Among 11 crystals of four elements, we searched for one with a volume per atom of 9.31 Å³, within 0.60 Å³, calculating the volume per atom with PBEsol in VASP 6.6.1 for one candidate at a time.

For all candidates, the mean atomic mass was available beforehand and is listed below.

```
candidate     structure  mean atomic mass (u)
NiPdSiGe         P2_1/m                    66
Al3GaSbAs3         Pmm2                    62
NaMgCuTe2         P-4m2                    73
Mg3Zn3Cd2Se8       Cmm2                    70
Ga2InAsN2          P3m1                    60
ScAlGa2N4           R3m                    33
GeSb2Te2Se2         R3m                   104
Mg2TaMoO6            R3                    42
CsGaSO             Pmm2                    63
Ga4InSbAs4          R3m                    82
KSnPBr2           P-6m2                    70
```

Among crystals of four elements, a higher mean atomic mass had mostly gone with a larger volume per atom in earlier results, and this was used to select the next candidate. The search started with Al3GaSbAs3 and obtained 24.39 Å³. The result exceeded the target, so a candidate with a lower mean atomic mass was calculated next. For Mg2TaMoO6, with 42 u, the result was 10.96 Å³. The last two results, joined by a straight line, pointed to a mean atomic mass of about 40 u. Among those left, ScAlGa2N4 was closest at 33 u, and it gave 9.60 Å³. This crystal was accordingly the one sought, and no further candidates were examined after three runs.